For BaTiO3 (P4mm), the question is which biaxial strain in the (001) plane gives an in-plane stress of 1.2 GPa within 0.3 GPa. Each run is a PET-OMAD-S calculation in UPET. The entries for this crystal cover -1, -0.5, +0.5 and +1 % and no other settings.

At -1 %, the starting point, the result is -2.8 GPa. The value so far is too low. Since more stretching needs more tensile stress, the next run uses -0.5 %, which gives -1.4 GPa. A linear estimate through the last two points gives about +0.43 %, so the next run is at +0.5 %. It yields 1.4 GPa. This satisfies the tolerance. No more settings are tried.